This search goes through 12 crystals that contain tantalum one at a time, calculating the maximum zone-centre phonon frequency without LO shift with SevenNet-0 in SevenNet 0.13.0, until one reaches 587 cm⁻¹ within 20 cm⁻¹.

The table lists the known mean atomic mass of every candidate.

```json
[
  {"candidate": "Ta3V7Ge6", "structure": "P-62m", "mean atomic mass (u)": 83.45},
  {"candidate": "Ba2ZrTaO6", "structure": "P4/mmm", "mean atomic mass (u)": 64.28},
  {"candidate": "TaPb2BiO6", "structure": "Fm-3m", "mean atomic mass (u)": 90.03},
  {"candidate": "Ta4CN", "structure": "P31m", "mean atomic mass (u)": 124.97},
  {"candidate": "TiTaNbO6", "structure": "C2/m", "mean atomic mass (u)": 46.41},
  {"candidate": "TaBi2SbO8", "structure": "Cm", "mean atomic mass (u)": 70.72},
  {"candidate": "BaNaTa2O6", "structure": "P4/mmm", "mean atomic mass (u)": 61.82},
  {"candidate": "TaNbAs2P2", "structure": "Cm", "mean atomic mass (u)": 80.94},
  {"candidate": "LuScTa2O8", "structure": "Imm2", "mean atomic mass (u)": 59.15},
  {"candidate": "ScTa2AlO8", "structure": "Imm2", "mean atomic mass (u)": 46.82},
  {"candidate": "MgTaO3", "structure": "cubic perovskite", "mean atomic mass (u)": 50.65},
  {"candidate": "TaGe", "structure": "zinc blende", "mean atomic mass (u)": 126.79}
]
```

Going by earlier results for crystals that contain tantalum, candidates with a higher mean atomic mass should mostly have a lower maximum zone-centre phonon frequency without LO shift, so the choice is made on that basis.

Starting with TaBi2SbO8, we obtain 853 cm⁻¹.

Too high. A higher mean atomic mass should help, so TaPb2BiO6 (90.03 u) comes next, giving 774 cm⁻¹.

That is too high, so next is a crystal with a higher mean atomic mass: Ta4CN, at 124.97 u. It gives 584 cm⁻¹.

This meets the target of 587 cm⁻¹, so it is the crystal in question.